The pressure at which the mean nearest-neighbour distance of MgZnW2O8 (P2) reaches 1.8843 Å, within 0.0010 Å, was determined from PBE calculations performed with Quantum ESPRESSO. No runs are possible at settings other than 0, 4, 8 and 12 GPa.

At 0 GPa, a value of 1.8908 Å was obtained. The value obtained so far was too high. Since pressure usually brings the atoms closer together, the search moved to 8 GPa, which gave 1.8765 Å. A linear estimate from the previous two runs suggests 3.6 GPa. Accordingly, 4 GPa was chosen as the nearest available setting, yielding 1.8838 Å. Agreement within the tolerance was thereby reached after three runs, and the search was ended.